Sought here is the share of S replaced by Te that gives Mg2ZnHgS4 (I-42m) a maximum zone-centre vibration frequency of 328.5 cm⁻¹ within 3.0 cm⁻¹. The values come from PBEsol in the unnamed plane-wave code. Runs are possible only at 0, 25, 50, 75 and 100 %.

At 100 %, the first run gives 260.1 cm⁻¹.

Starting from an extreme setting gave a value that was too low. That leaves settings on one side only, and 50 % comes next, with a result of 335.8 cm⁻¹.

Results at 50 % and 100 % lie on either side of the target. At 75 %, between them, the value is 327.5 cm⁻¹.

This falls within the tolerance, so the search for 328.5 cm⁻¹ ends with three runs.